### Static permittivity of Rb2S (antifluorite) as a function of pressure

For Rb2S (antifluorite), we searched for the pressure at which the static permittivity equals 5.1 to within 0.1, using PBE as implemented in VASP 6.6.1. Only the settings 0, 1.5, 3 and 6 GPa are accessible in these calculations.

The search begins at 3 GPa, with a result of 5.5. This lies above the target. To learn in which direction the value changes, a second run was made at 0 GPa, giving 6.6. The value moved away from the target instead of toward it. A run on the other side, at 6 GPa, yields 5.1. This is within the tolerance of the target, and the search ends here.

Each run mentioned in the text appears in the table below, arranged in the order of calculation.

| pressure (GPa) | static relative permittivity |
|---|---|
| 3 | 5.5 |
| 0 | 6.6 |
| 6 | 5.1 |